**Finding a crystal with a set shear modulus among crystals of space group Immm that contain nitrogen**

Out of 11 crystals of space group Immm that contain nitrogen, we want the one with a shear modulus of 96.1 GPa within 4.0 GPa. The shear modulus comes from PBEsol calculations in VASP, done candidate by candidate. The following table collects the formation energy of the candidates from earlier calculations.

```
candidate  formation energy (eV/atom)
YIn2N3                          −0.54
ScIn2N3                         −0.56
Y2InN3                          −1.20
ScTi2N3                         −1.99
YSc2N3                          −1.97
HfTi4N5                         −1.94
Y2ScN3                          −1.90
Sc2AlN3                         −1.76
Sc2GaN3                         −1.40
Hf3BN2                          −1.58
Sc2InN3                         −1.30
```

Earlier results for crystals of space group Immm that contain nitrogen show that those with a higher formation energy mostly have a lower shear modulus. We use this to guide the choice among the candidates.

We start with ScTi2N3, which gives 189.4 GPa. The result is above the target. We move to a higher formation energy and pick ScIn2N3 (−0.56 eV/atom), which gives 105.2 GPa. That is too high, so next we take a crystal with a higher formation energy: YIn2N3, whose formation energy is −0.54 eV/atom. It gives 96.1 GPa. The result lies within the tolerance, so this crystal is the one we wanted.